For Fe2NiPt (Pmmm), the mean nearest-neighbour distance depends on biaxial strain in the (010) plane. The aim is a value of 2.4699 Å, within 0.0020 Å. The calculations are done with PBEsol in VASP 6.6.1. The settings at which a calculation may be performed are restricted to -1.6, -0.8, 0, +0.8 and +1.6 %.

Start at 0 %. The result is 2.4796 Å. So far the result was too high. It is known that stretching a crystal usually moves its atoms apart. That pointed to -1.6 % as the next setting. The run gave 2.4594 Å. Draw a straight line through the last two results. It meets the target near -0.77 %. The closest setting is -0.8 %, which gives 2.4706 Å. The target is met within the tolerance. That ends the search after three runs.